# Finding a crystal with a chosen density among crystals that contain palladium

We search 12 crystals that contain palladium for a density of 10.06 g/cm³, within 0.10 g/cm³. Each candidate needs its own calculation. These use PBE in VASP 6.6.1. The following table gives the known mean atomic mass of every candidate.

\begin{tabular}{lrr}
\hline
candidate & structure & mean atomic mass (u) \\
\hline
Pd4C & Pm-3m & 87.5 \\
InPd4Ge & P-6m2 & 102.2 \\
NiPd & P-3m1 & 82.6 \\
YNbZnPd & Pm & 88.4 \\
AgAuPdBi & R-3m & 155.1 \\
Ti2CoNiPd2Si2 & Pm & 60.3 \\
GaAg3Pd3Sb & R3m & 104.3 \\
Co2Ag3PdSn2 & Pm & 98.2 \\
NiPdAs & P-62m & 80.0 \\
PdRuSi2 & P4/mmm & 65.9 \\
PdPtSi2 & Cc & 89.4 \\
VPd2Pb & Heusler & 117.7 \\
\hline
\end{tabular}

Among crystals that contain palladium, a higher mean atomic mass mostly goes with a higher density. This is known from earlier results. It guides the choice of candidates.

The first calculation is for Ti2CoNiPd2Si2. It gives 7.27 g/cm³.

The result is below the target. The next candidate should have a higher mean atomic mass. We take GaAg3Pd3Sb, whose mean atomic mass is 104.3 u. It gives 10.00 g/cm³.

The tolerance is met. We have found the crystal we were looking for.